Using VASP with PBE, we change the biaxial strain in the (001) plane for TiNbVO6 (Cm) until its volume per atom lies within 0.030 Å³ of 11.878 Å³. Calculations are limited to the settings -3, -1.5, 0, +1.5 and +3 %.

A first calculation at 0 % yields 11.726 Å³.

The value so far is too low. Since stretching a crystal usually gives it more volume, the next setting is +3 %, which gives 12.008 Å³.

A linear estimate based on the last two runs gives about +1.6 %. The closest setting available is +1.5 %, with 11.864 Å³.

The result is close enough to 11.878 Å³, and the search ends here.